### Finding the biaxial strain in the (110) plane that gives Ni3Si (Cu3Au type) a chosen density

Goal: find the biaxial strain in the (110) plane at which the density of Ni3Si (Cu3Au type) equals 8.15 g/cm³ to within 0.02 g/cm³. Method: MS2 calculations in VASP. Only the following settings can be used in a run: -2, -1, 0, +1 and +2 %.

We start at 0 %. The result is 8.26 g/cm³.

At this point the result is too high. It is known that stretching a crystal usually lowers its density. Applying this, the next setting is +1 %, and the run gives 8.15 g/cm³. This result is within the tolerance, and the search ends after two runs.